**W4Se5S3 (Pm): setting the strain normal to the plane by biaxial strain in the (001) plane**

This section looks for the biaxial strain in the (001) plane that brings the strain normal to the plane of W4Se5S3 (Pm) to 0.528 % within 0.070 %. Each run is an r2SCAN+D3(BJ) calculation in VASP 6.6.1. The available settings are -1.6, -0.8, +0.8 and +1.6 %. Nothing in between can be computed.

The first setting is -0.8 %, which gives 0.329 %. The result so far is too low. Since a crystal that is stretched in a plane usually gets thinner across it, the next run uses -1.6 %, which gives 0.670 %. The target of 0.528 % lies between the results for the neighbouring settings -1.6 % and -0.8 %, but neither result is within the tolerance. The closer of the two is -1.6 %, with 0.670 %. A straight line between the two results reaches 0.528 % at about -1.27 %.